Which of 15 crystals of space group P3m1 reaches an effective electron mass of 0.261 mₑ, within 0.020 mₑ? We answer this with PBE in ABINIT, calculating one candidate at a time. The table below shows the minimum direct gap of each candidate, as found in earlier calculations.

| candidate | minimum direct gap (eV) |
|---|---|
| NaCuCl2 | 0.982 |
| Si3GeC4 | 2.675 |
| Al5GaIn2N8 | 0.913 |
| MgZnTe2 | 1.375 |
| Al5GaAs6 | 1.171 |
| YScAlN3 | 1.533 |
| YScGaN3 | 1.838 |
| Sc5Al3N8 | 3.027 |
| ZnSiN2 | 0.653 |
| YScInN3 | 2.055 |
| Al5GaSb6 | 0.588 |
| Si7SnC8 | 2.534 |
| Na3Li3Sb2 | 0.903 |
| AlGaInN3 | 0.801 |
| Al5GaN6 | 3.331 |

This trend holds for crystals of space group P3m1 in earlier results: as the minimum direct gap gets larger, the effective electron mass mostly gets larger. It guides which candidate comes next.

For Si3GeC4, the first candidate, the calculation yields 0.513 mₑ. Since the value is too high, we move to a smaller minimum direct gap and calculate NaCuCl2 (0.982 eV), which yields 0.335 mₑ. The result exceeds the target. We pick Al5GaSb6, with a smaller minimum direct gap of 0.588 eV, and obtain 0.062 mₑ. A linear estimate from the last two results places the target near a minimum direct gap of 0.875 eV. The closest remaining candidate is Na3Li3Sb2, at 0.903 eV, which yields 0.119 mₑ. Too low, so we choose Al5GaIn2N8, whose minimum direct gap is larger at 0.913 eV. Its result is 0.235 mₑ. The search ends without a match. The results so far and the rule that guides the search indicate that the wanted crystal should have a minimum direct gap between 0.913 eV and 0.982 eV, but no untried candidate falls in that range. The closest result is that of Al5GaIn2N8, at 0.235 mₑ.